**Candidates from crystals of space group R-3m that contain oxygen with a prescribed Young's modulus**

This section describes a search among 9 crystals of space group R-3m that contain oxygen for a Young's modulus of 221.40 GPa (tolerance 3.00 GPa). Candidates were calculated sequentially with rigid-ion Morse in LAMMPS 22 Jul 2025.

For reference, the values of volume per atom obtained in earlier calculations are summarised below for all candidates.

```
candidate   volume per atom (Å³)
Mg3ZnSn2O8                 11.51
Co2Ni3O5                    9.33
Mn3Co2O5                   10.37
MgZnO2                      9.29
Mg3ZnO4                     9.41
Mg3ZnGe2O8                 10.29
Mg3ZnSi2O8                  9.60
Mg4Zn3O7                    9.32
CaZn3O4                    10.11
```

For crystals of space group R-3m that contain oxygen, earlier calculations indicate that the Young's modulus is mostly lower where the volume per atom is larger. This relation informed the order in which candidates were examined.

The first candidate is Mg4Zn3O7, for which the Young's modulus comes out at 264.75 GPa. Since the result is too high, a candidate with a larger volume per atom was selected, namely CaZn3O4 (10.11 Å³), which gives 222.42 GPa. The search thus ends with this crystal, whose value agrees with the target of 221.40 GPa within the tolerance.